# The volume per atom of ReMoO6 (P42_12) as a function of biaxial strain in the (100) plane

A series of PBEsol calculations in VASP was undertaken to establish the biaxial strain in the (100) plane at which the volume per atom of ReMoO6 (P42_12) lies within 0.1 Å³ of 12.7 Å³. The available settings are limited to -3, -2, -1 and 0 %, and calculations at intermediate values are not possible.

The initial run was made at 0 % and produced 13.5 Å³. The value obtained so far is too high. Since stretching a crystal usually gives it more volume, the next run was made at -2 %, which gives 13.0 Å³. On a straight-line estimate through the last two results, the target lies at about -3.2 %. The next run was therefore made at -3 %, the nearest possible setting, and gave 12.7 Å³. The result is within the tolerance, so no further runs are required.